# Screening crystals that contain sulfur for band gap

Given 13 crystals that contain sulfur, we look for one whose band gap equals 1.2 eV within 0.1 eV, calculating candidates one by one with r2SCAN+D3(BJ) in GPAW. These calculations start from structures relaxed with r2SCAN.

For all candidates, the mean atomic mass is available beforehand:

```
candidate     structure  mean atomic mass (u)
NaAgGeS3           P2_1                  49.9
LiAlS2            I-42d                  24.5
Li2MgSnSe2S2         Pc                  47.4
ZnCu2PbS4           I-4                  66.0
CsRbCu2S4          C2/m                  59.2
InS           rock salt                  73.4
In4Cu4Se5S3        Imm2                  75.3
In2SeS           P4/mmm                  85.2
LiAgGeS3           P2_1                  47.3
Li2MgSnS4            Pc                  35.6
Li2S3            Cmc2_1                  22.0
CsCuS2             Cmcm                  65.1
ZnCuS2             P3m1                  48.3
```

In earlier results for crystals that contain sulfur, crystals with a higher mean atomic mass mostly have a smaller band gap. This rule, which applies to crystals that contain sulfur, directs the search. Start with Li2MgSnS4. The result is 3.1 eV. The value exceeds the target, so the choice moves to a higher mean atomic mass. CsCuS2 (65.1 u) gives 1.1 eV. This crystal is the one sought, and the search ends.